To find which of 11 crystals that contain silicon has a maximum zone-centre phonon frequency without LO shift within 20.0 cm⁻¹ of 449.9 cm⁻¹, I calculated the candidates in turn with PET-OMat-S, using UPET 0.3.1.

Earlier calculations give the mean nearest-neighbour distance for each candidate, as follows:

```json
[
  {"candidate": "Si4GeSn2C5", "structure": "P3m1", "mean nearest-neighbour distance (Å)": 1.98},
  {"candidate": "VSi3C4", "structure": "P3m1", "mean nearest-neighbour distance (Å)": 1.90},
  {"candidate": "W2MoSi6", "structure": "Immm", "mean nearest-neighbour distance (Å)": 2.61},
  {"candidate": "Pt2Ir2SiGe3", "structure": "Pm", "mean nearest-neighbour distance (Å)": 2.48},
  {"candidate": "Hf6TaSi7", "structure": "C2/m", "mean nearest-neighbour distance (Å)": 2.64},
  {"candidate": "W3Si4Ge2", "structure": "Fmm2", "mean nearest-neighbour distance (Å)": 2.62},
  {"candidate": "CoRe2Si", "structure": "F-43m", "mean nearest-neighbour distance (Å)": 2.60},
  {"candidate": "Zr2TiTaSi4", "structure": "Pmm2", "mean nearest-neighbour distance (Å)": 2.67},
  {"candidate": "TaGaSi", "structure": "P3_212", "mean nearest-neighbour distance (Å)": 2.64},
  {"candidate": "CoPdSi", "structure": "half-Heusler", "mean nearest-neighbour distance (Å)": 2.38},
  {"candidate": "Si3Sn4C", "structure": "Pmm2", "mean nearest-neighbour distance (Å)": 2.44}
]
```

The choice was guided by earlier results on crystals that contain silicon: those with a larger mean nearest-neighbour distance mostly have a lower maximum zone-centre phonon frequency without LO shift.

First up was VSi3C4, at 834.2 cm⁻¹.

Too high. Next I took Si3Sn4C, whose mean nearest-neighbour distance is larger (2.44 Å), and got 441.0 cm⁻¹.

So this one fits, and I did not need to look further.